Among 16 crystals of space group Imm2, we looked for a crystal whose maximum zone-centre phonon frequency without LO shift came to 169.04 cm⁻¹, to within 20.00 cm⁻¹, running SevenNet-0 in SevenNet for one candidate at a time.

The mean atomic mass of every candidate was already known and was listed as follows.

| candidate | mean atomic mass (u) |
|---|---|
| SiGe | 50 |
| ZrTi2NbO8 | 34 |
| MgCo2O3 | 32 |
| KScCuO3 | 33 |
| Nb2SiS | 61 |
| VWN2 | 66 |
| VNiPt | 102 |
| GaIn2As2N | 77 |
| CuAuSn2 | 124 |
| Ga2InSb3 | 103 |
| TaW3Si7Ge | 83 |
| TaNbP2 | 84 |
| Si2Ge3Sn | 65 |
| ZrTiNbN3 | 46 |
| TiTaNbN3 | 61 |
| TaVN2 | 65 |

Earlier work on crystals of space group Imm2 had shown that a higher mean atomic mass mostly meant a lower maximum zone-centre phonon frequency without LO shift, so we chose accordingly.

Our first calculation was for TaW3Si7Ge and gave a maximum zone-centre phonon frequency without LO shift of 340.84 cm⁻¹.

To bring the value down, the next pick had a higher mean atomic mass. It was CuAuSn2, whose mean atomic mass was 124 u, and the result was 177.00 cm⁻¹.

So this was the crystal we had been looking for.